This page records a search among 12 crystals of space group R3m for an elastic constant C11 of 176 GPa, with a tolerance of 10 GPa. Each candidate is calculated in turn with PBE in VASP 6.6.1.

Earlier calculations provide the mean nearest-neighbour distance for every candidate, shown here.

\begin{tabular}{lr}
\hline
candidate & mean nearest-neighbour distance (Å) \\
\hline
Mg2ZnHgTe4 & 2.78 \\
GaAlN2 & 1.92 \\
AlInAs2 & 2.53 \\
BiSb7 & 2.96 \\
GeTe & 2.85 \\
AlBSbP & 2.16 \\
Al2GaInP4 & 2.40 \\
In5Sb2As2P & 2.69 \\
ScInCdO4 & 2.14 \\
KScPBr & 2.85 \\
TaNbMo3 & 2.75 \\
Al4GaAs5 & 2.48 \\
\hline
\end{tabular}

Previous results for crystals of space group R3m point to a trend: a larger mean nearest-neighbour distance mostly comes with a lower elastic constant C11. The search follows this trend.

We start with Al4GaAs5, which gives 127 GPa. Too low, then, so we look for a smaller mean nearest-neighbour distance and pick Al2GaInP4 (2.40 Å). The result is 139 GPa. The last two results, taken on a straight line, reach the target at a mean nearest-neighbour distance of approximately 2.15 Å. The candidate closest to this value is ScInCdO4 (2.14 Å), for which the result is 194 GPa. From a straight line through the last two results, the mean nearest-neighbour distance we want is about 2.23 Å. The nearest remaining candidate is AlBSbP (2.16 Å), giving 173 GPa. This is the crystal in question, found after four runs.